This entry tracks a search over strain along [111] under uniaxial stress for Al3Co (Cu3Au type). The target is a transverse strain of -0.4 % within 0.1 %, and each run uses r2SCAN in VASP. Of all possible settings, only -3, -1.5, +1.5 and +3 % can be used in a run.

At -1.5 %, the first calculation returns 0.4 %. Because a crystal that is stretched in one direction usually shrinks across it, a value that is too high means stepping toward +1.5 %. Result: -0.4 %. That is within tolerance, so the search stops here.